Among 13 crystals that contain calcium, we look for one with a bulk modulus of 180.2 GPa within 6.0 GPa, calculating the bulk modulus with MACE-MPA-0 in MACE 0.3.16 for one candidate at a time. The table below collects the formation energy of every candidate from earlier calculations.

```
candidate,formation energy (eV/atom)
CaMgSi2O6 (R-3),-2.9188
SrCaNb2O6 (Pmm2),-2.8699
CaAg2O2 (C2/c),-1.2843
Ca2SiO4 (P2_1/c),-3.2218
Ba3Ca3Hg4 (Amm2),-0.4261
Ca2MgS3 (Cc),-1.7226
BaCaTa2O6 (Fm-3m),-2.9437
Ca2LaRuO6 (R-3),-2.5231
Ca4Zr3HfS12 (Pm),-1.7376
CaSiGe (R3m),-0.4366
CaBiAsO6 (P312),-1.7092
BaCaNb2O6 (Fm-3m),-2.8456
BaCaTa2O6 (P4/mmm),-2.9569
```

For crystals that contain calcium, earlier results link a higher formation energy to a mostly lower bulk modulus, and the search relies on this link. We begin with BaCaNb2O6, which gives 169.8 GPa. This is too low, so we turn to a crystal with a lower formation energy: BaCaTa2O6 (Fm-3m), with -2.9437 eV/atom, which gives 177.2 GPa. This crystal is the one the search looks for, so it ends here.